**Density of CoRh (WC type) as a function of biaxial strain in the (0001) plane**

The question here is at which biaxial strain in the (0001) plane the density of CoRh (WC type) reaches 10.81 g/cm³, within 0.02 g/cm³. We answer it with calculations using PBEsol in VASP. Results can be looked up for the settings 0, +1, +2 and +3 %, but not for any intermediate setting.

At 0 %, the first run gives 10.95 g/cm³. At this point the result is too high. It is known that stretching a crystal usually lowers its density. The search therefore continues with +2 %, and the value becomes 10.65 g/cm³.

The last two runs, joined by a straight line, point to about +0.9 %. The nearest available setting is +1 %. It gives 10.80 g/cm³. This is within the tolerance, so the search stops here.